We want the strain along [11-20] under uniaxial stress at which NbMo3C2N2 (P3m1) has a density of 8.83 g/cm³, with a tolerance of 0.01 g/cm³. Each run is a PBEsol calculation in VASP. Only the following settings can be used in a run: -1.6, -0.8, 0, +0.8 and +1.6 %.

Starting at 0 %, the calculation gives 8.75 g/cm³. The next run uses -1.6 % and gives 8.83 g/cm³. This choice follows from two facts: the value so far is too low, and stretching a crystal usually lowers its density. No further runs are needed, because this value is within the tolerance. In total, the search took two runs.